Among 9 crystals that contain lithium, we look for one with an effective electron mass of 0.454 mₑ, to within 0.030 mₑ. Each candidate is calculated in turn, with PW91 in GPAW 26.7.0. The structures used here had already been relaxed with PBE.

Earlier calculations give us the band gap of every candidate, listed below.

| candidate | structure | band gap (eV) |
|---|---|---|
| Li2TaCo3O8 | R-3m | 0.95 |
| BaLi2SnSe4 | I-42m | 1.59 |
| Li2TaSbO6 | R3 | 2.97 |
| LiTaO3 | R3c | 3.76 |
| Li16Ta2N8O | R-3 | 3.43 |
| LiHf2BiO6 | C2/m | 3.22 |
| LiAg3Br2Cl2 | P4mm | 0.83 |
| Li2ZnO2 | P2_1/c | 2.34 |
| Li16Sb2N8O | R-3 | 2.41 |

The choice is guided by earlier results for crystals that contain lithium, in which those with a larger band gap mostly have a larger effective electron mass.

Our first calculation, for Li16Ta2N8O, gives 0.811 mₑ. Above the target, so we choose Li16Sb2N8O, whose band gap of 2.41 eV is smaller, and obtain 0.435 mₑ. That is within the tolerance, so the search is over.